## Screening films that contain selenium for a given electron affinity

This section identifies which of 9 films that contain selenium reaches an electron affinity of 4.13 eV to within 0.08 eV. Each candidate is calculated in turn with PBEsol in VASP.

Values of band gap for all candidates, known from earlier calculations, are collected in the table below.

```json
[
  {"candidate": "Hg2TeSe(11-20)", "crystal structure": "R3m", "film": "11.2 Å", "band gap (eV)": 0.3},
  {"candidate": "ZrSeO(100)", "crystal structure": "P4/nmm", "film": "3.6 Å", "band gap (eV)": 1.3},
  {"candidate": "Cd4Te2SeS(11-20)", "crystal structure": "R3m", "film": "8.8 Å", "band gap (eV)": 1.4},
  {"candidate": "CsGaSe3(010)", "crystal structure": "P2_1/c", "film": "12.8 Å", "band gap (eV)": 1.8},
  {"candidate": "Pb3SeS2(11-20)", "crystal structure": "P-3m1", "film": "4.2 Å", "band gap (eV)": 1.7},
  {"candidate": "Gd2SeO2(11-20)", "crystal structure": "P-3m1", "film": "7.7 Å", "band gap (eV)": 1.6},
  {"candidate": "AlAgSe2(110)", "crystal structure": "I-42d", "film": "6.3 Å", "band gap (eV)": 1.3},
  {"candidate": "Pb2SeS(110)", "crystal structure": "P2/m", "film": "11.0 Å", "band gap (eV)": 0.7},
  {"candidate": "KNaSe(110)", "crystal structure": "half-Heusler", "film": "5.2 Å", "band gap (eV)": 2.0}
]
```

Earlier results for films that contain selenium link a larger band gap to a smaller electron affinity in most cases, and the candidates are chosen accordingly.

1. ZrSeO(100) is calculated first and gives an electron affinity of 4.40 eV.
2. The value is too high. We therefore turn to Cd4Te2SeS(11-20), whose band gap is larger at 1.4 eV, and obtain 4.14 eV.

This crystal meets the target, and no further candidates are examined.